Which of these 10 gallium-doped crystals that contain germanium comes to a change in volume per atom of 0.8 % within 0.1 %? Candidates are taken one at a time, with SevenNet-0 calculations in SevenNet 0.13.0. Earlier calculations give the following values of distance to the site's neighbours for the candidates.

```
candidate,crystal structure,defect,mean distance to neighbours (Å)
Fe3Ge,Cu3Au type,"Ga-doped, cell of 32 atoms",2.5799
Si2Ge,Cm,"Ga-doped, cell of 24 atoms",2.4326
Si6GeSn,P-42m,"Ga-doped, cell of 32 atoms",2.4309
Ti2SiGe,Pmmm,"Ga-doped, −1.2% biaxial strain in the (100) plane, cell of 32 atoms",2.8121
Hf8Al3Ge,P422,"Ga-doped, cell of 24 atoms",2.8045
LiTaGeO5,C2/c,"Ga-doped, cell of 32 atoms",1.8451
Ti2Si3Ge,C2,"Ga-doped, cell of 36 atoms",2.7198
Si5GeN8,R-3m,"Ga-doped, cell of 28 atoms",2.0083
Si3GeO8,Immm,"Ga-doped, cell of 36 atoms",1.9412
Si3Ge3N8,R3,"Ga-doped, cell of 28 atoms",1.9455
```

For gallium-doped crystals that contain germanium, earlier data show a smaller change in volume per atom mostly accompanying a larger distance to the site's neighbours. That trend informs which candidate comes next.

1. We begin with Ga-doped Ti2Si3Ge. Its change in volume per atom is calculated as 0.0 %.
2. As the result is below the target, the next candidate should have a smaller distance to the site's neighbours. Ga-doped Si2Ge, at 2.4326 Å, comes out at 0.7 %.

That matches the target of 0.8 %. Search closed after two runs.